Our target is a formation energy of -0.86 eV/atom, within 0.07 eV/atom, among 11 crystals that contain hafnium. The formation energy is calculated one crystal at a time with PBE in VASP 6.6.1. Earlier calculations give us the mean nearest-neighbour distance of every candidate, listed below.

```
candidate,mean nearest-neighbour distance (Å)
HfTiGe2O8 (Cmmm),1.949
HfTaC2 (P4/mmm),2.271
Ba3Hf3Al2C2 (P-4m2),2.613
HfGeO4 (P2_1/m),1.873
HfSnO4 (P2/c),2.066
Hf8C5N (C222),2.268
Hf3Nb5C5N3 (Amm2),2.230
HfCdO3 (R3c),2.102
HfP (rock salt),2.616
Ba3HfTi2O9 (P4/mmm),2.182
HfTi3C4 (C2/m),2.176
```

Among crystals that contain hafnium, a larger mean nearest-neighbour distance mostly goes with a higher formation energy, according to earlier results. That helps us pick the next candidate.

Starting with HfSnO4, we get -2.57 eV/atom.

The value is too low. Going to a larger mean nearest-neighbour distance, the next candidate is Ba3Hf3Al2C2 at 2.613 Å, giving 0.25 eV/atom.

That is too high, so next we take a crystal with a smaller mean nearest-neighbour distance: HfTaC2, whose mean nearest-neighbour distance is 2.271 Å. It gives -0.85 eV/atom.

That matches -0.86 eV/atom within the tolerance, so this crystal is our answer.